For Mg6ZnCdO8 (C2/m) I looked for the strain along [100] under uniaxial stress that gives a volume per atom of 10.24 Å³, accepting a deviation of up to 0.01 Å³. The calculations were done with PBE in VASP 6.6.1. My runs are limited to 0, +0.75, +1.5 and +2.25 %.

My first setting was 0 %, which gives 10.20 Å³.
The value so far is too low. Since stretching a crystal usually gives it more volume, I moved to +0.75 %, which gave 10.24 Å³.
This value is acceptable, and I stopped the search.